### Which of the point defects in crystals that contain strontium has the desired maximum gap near the Fermi level?

Among 10 point defects in crystals that contain strontium, I looked for one with a maximum gap near the Fermi level of 0.5 eV (within 0.1 eV), calculating candidates one by one with PBEsol in GPAW 26.7.0.

From earlier calculations, the change in volume per atom is already available for all candidates:

\begin{tabular}{lrrr}
\hline
candidate & crystal structure & defect & change in volume (\%) \\
\hline
Sr2Si & Pnma & 25\% P & -1.42 \\
Ba3Sr3P4O16 & C2/m & Cl-doped, cell of 26 atoms & 13.42 \\
SrGa2As2 & P2/m & 6.25\% Zn & -0.25 \\
SrH2 & Pnma & La-doped, cell of 24 atoms & -0.71 \\
BaSrCa2Sn2 & Pmn2\_1 & Y-doped, cell of 24 atoms & -0.72 \\
Sr3P2O8 & R-3m & 3.12\% F & 1.20 \\
SrGaGeH & P3m1 & Na-doped, cell of 36 atoms & 0.05 \\
SrTiO3 & cubic perovskite & Ni-doped, cell of 40 atoms & -1.55 \\
Sr2H2BrCl & P4mm & Se-doped, cell of 24 atoms & 0.86 \\
Sr3Ge2As4 & P2\_1/c & P-doped, cell of 36 atoms & -0.49 \\
\hline
\end{tabular}

As a guide, earlier results for point defects in crystals that contain strontium suggest that a larger change in volume per atom usually goes with a larger maximum gap near the Fermi level, and candidates are chosen on that basis.

The calculation for Y-doped BaSrCa2Sn2, the first candidate, gives 0.3 eV. Since the result is below the target, I chose a crystal with a larger change in volume per atom, namely Na-doped SrGaGeH (0.05 %), which gave 0.5 eV. That matches the target of 0.5 eV, so this crystal is the one looked for.